Looking through crystals that contain lutetium for a given longitudinal speed of sound

Which of 15 crystals that contain lutetium has a longitudinal speed of sound of 7.1 km/s, within 0.1 km/s? We calculate the longitudinal speed of sound for one candidate at a time with PET-MAD-S 1.6 in UPET 0.3.1. For each candidate, the mean nearest-neighbour distance is available from previous calculations and is listed below.

```
candidate   structure  mean nearest-neighbour distance (Å)
Lu2InN3         P-3m1                               2.3380
LuAuPF            R3m                               2.3634
LuCuPF            R3m                               2.2691
LuAlGa2S6          R3                               2.4136
Lu4PN3          Pm-3m                               2.4810
LuYB4C4          P4/m                               1.7443
LaLuF6           P2/m                               2.2651
Lu4AsPSe3       P-6m2                               2.7555
LuYMgOs         F-43m                               3.0257
Lu4Sb3P         Pm-3m                               2.9563
LuAgSb4O12        P-1                               1.9728
LuYF6            P2/m                               2.2173
LuYSe2F2         R-3m                               2.5634
LuGaIn2        P4/mmm                               3.0882
LuY3N4          Pm-3m                               2.4328
```

For crystals that contain lutetium, earlier results suggest that the longitudinal speed of sound is mostly lower where the mean nearest-neighbour distance is larger. We let this guide the search. Lu4PN3 goes first, with a longitudinal speed of sound of 5.4 km/s. Too low, so we move to a smaller mean nearest-neighbour distance and try LuAgSb4O12 (1.9728 Å). Its result is 5.1 km/s. The result for LuAgSb4O12 moved away from the target, against the rule of thumb, so the mean nearest-neighbour distance is not all that counts. We carry on with the search. To bring the result up, we choose LuYB4C4, whose mean nearest-neighbour distance is smaller at 1.7443 Å. The calculation gives 7.1 km/s. With this result inside the tolerance, the search has found its crystal after three runs.